# Determination of the share of Te replaced by Se required for a target mean nearest-neighbour distance in Li3TlTe3 (Pm-3m)

The aim was to identify the share of Te replaced by Se at which Li3TlTe3 (Pm-3m) has a mean nearest-neighbour distance of 2.8671 Å, within 0.0100 Å. To this end, PET-MAD-S 1.6 calculations were carried out with UPET. The search is limited to the values 0, 33.3, 66.7 and 100 %, at which calculations can be performed.

At 66.7 %, a value of 2.8159 Å was obtained.
As the result fell short of the target and one run does not indicate the direction, a second calculation was performed at 0 %, yielding 3.0006 Å.
Linear estimation from the last two runs gives approximately 48 %. The calculation was therefore performed at 33.3 %, the nearest setting available, and gave 2.8716 Å.
The deviation from the target of 2.8671 Å is smaller than the tolerance, and the search was stopped at this point.